Using LAMMPS and Stillinger-Weber, a series of runs was performed on CdS (zinc blende) to locate the strain along [001] under uniaxial stress at which its uniaxial stress equals 0.93 GPa within 0.09 GPa. Only the following settings can be computed: -1, -0.5, +0.5 and +1 %.

The search begins at -0.5 %, where the result is -0.44 GPa.

So far the value is too low. It is known that more stretching needs more tensile stress. The search therefore continues with +1 %, and the result is 0.89 GPa. This agrees with the target of 0.93 GPa within the tolerance, and the search ends after two runs.